### Search among crystals of space group Pmm2 for a given formation energy

A search is made among 13 crystals of space group Pmm2 for a formation energy of −0.442 eV/atom, within 0.100 eV/atom. One candidate at a time is calculated, with PBE in Quantum ESPRESSO.

Earlier calculations give the following values of mean nearest-neighbour distance for the candidates.

| candidate | mean nearest-neighbour distance (Å) |
|---|---|
| AlGaSbP | 2.491 |
| HfTi2NbN4 | 2.147 |
| PdPtS2 | 2.334 |
| Sr2CdGeO5 | 2.086 |
| Fe2CoPt | 2.477 |
| AlInBiAs | 2.647 |
| Ba2TiSnO6 | 2.148 |
| TaMoCN | 2.200 |
| Co2NiIr | 2.542 |
| GaInAsP | 2.484 |
| Sc2Zn4CoPb4 | 2.823 |
| Ta2O5 | 1.948 |
| GaInSbAs | 2.623 |

The choice was guided by earlier results for crystals of space group Pmm2: where the mean nearest-neighbour distance is larger, the formation energy is mostly higher as well.

1. The search starts with GaInSbAs, for which a formation energy of −0.178 eV/atom is obtained.
2. Above target, so the next candidate has a smaller mean nearest-neighbour distance: Co2NiIr at 2.542 Å, giving 0.011 eV/atom.
3. Against the rule of thumb, Co2NiIr moved the result away from the target. Clearly the mean nearest-neighbour distance is not the only factor, and the search goes on. Since the last value exceeds the target, a candidate with a smaller mean nearest-neighbour distance is chosen. Fe2CoPt (2.477 Å) gives −0.123 eV/atom.
4. Linear estimate: a mean nearest-neighbour distance of about 2.322 Å. Nearest remaining candidate: PdPtS2, at 2.334 Å. Result: −0.399 eV/atom.

The crystal sought has been found.